# How the biaxial strain in the (001) plane must be set to reach the wanted density of states near the Fermi level in CeNiSi2 (Cmcm)

Find the biaxial strain in the (001) plane that brings the density of states near the Fermi level of CeNiSi2 (Cmcm) to 1.02 states/eV per atom within 0.01 states/eV per atom. Calculations use PBE in VASP 6.6.1. The runs are restricted to -3, -2, -1 and 0 %, and no other settings are available.

The first run, at 0 %, gives 1.10 states/eV per atom.

The first run, at the outermost setting, gave a value that is too high. With that, the search can only move in one direction. Next comes −1 %, with a result of 1.06 states/eV per atom.

A straight line through the two latest results meets the target near −2.0 %, so the next run is at −2 %: 1.01 states/eV per atom.

This is within the tolerance of the target, so the search ends here.